**Matching a required minimum direct gap among crystals that contain iodine**

Among 11 crystals that contain iodine, one with a minimum direct gap of 0.67 eV to within 0.10 eV is sought. Each candidate in turn is calculated with PBEsol+D3 in GPAW 26.7.0. Relaxation of the crystal structures had been done with PBE before the present calculations. The mean atomic mass of each candidate is already known and is listed below.

```
candidate    structure  mean atomic mass (u)
LiI           wurtzite                 66.92
CuI           wurtzite                 95.22
Hg2As3I           C2/c                125.47
AgI           wurtzite                117.39
CaCdI2F2          R-3m                 74.05
Zn2As3I           C2/c                 80.40
AgI        zinc blende                117.39
CaMgI2F2          R-3m                 59.36
Ag6TeSI2            C2                106.07
CaHgI2F2          R-3m                 88.74
CaZnI2F2          R-3m                 66.21
```

Earlier results for crystals that contain iodine show that those with a higher mean atomic mass mostly have a smaller minimum direct gap. This relation guides the choice among the candidates.

First, Ag6TeSI2 is calculated. Its minimum direct gap comes out as 0.42 eV. To raise the value, a crystal with a lower mean atomic mass is needed. CuI, with 95.22 u, gives 0.70 eV. This crystal meets the target, and the search ends after two runs.